To find out at which biaxial strain in its plane the mean nearest-neighbour distance of GaS (single layer) equals 2.350 Å to within 0.002 Å, a series of PBE calculations was run in Quantum ESPRESSO 7.5. Only the settings -1.2, 0, +1.2 and +2.4 % were available for the runs.

A first run was made at 0 % and gave 2.362 Å. Physics gives a clear hint here: stretching a crystal usually moves its atoms apart. With the value too high, the next setting to try was -1.2 %, and it produced 2.349 Å. Since this result lies within the tolerance, the search was complete after two runs.